**Screening crystals of two elements for their estimated Vickers hardness**

Among 11 crystals of two elements, which one has an estimated Vickers hardness of 24 GPa to within 1 GPa? We calculate the estimated Vickers hardness with r2SCAN in VASP, taking one candidate at a time.

For each candidate, the bulk modulus is already known from earlier calculations, and we list it below.

```
candidate,bulk modulus (GPa)
Si3C (Cmcm),133.8
GeC (P3m1),188.6
GaP (P4_2/mnm),81.8
AlP (zinc blende),90.9
GaSb (R-3m),51.3
SiGe (P6_3mc),84.0
Ge3C (P-4m2),104.7
InAs (zinc blende),57.3
Si3Sn (Fmm2),72.1
Si3C (Imm2),135.8
Si5C (P3m1),108.9
```

We know from earlier results that, within crystals of two elements, a higher bulk modulus usually comes with a higher estimated Vickers hardness, and we let this guide the choice. The search opens with Ge3C, which gives 11 GPa. To raise the value, the next candidate is GeC, with a higher bulk modulus, namely 188.6 GPa. Its result is 24 GPa. This value lies within the tolerance of the target, so this crystal is the one we were looking for.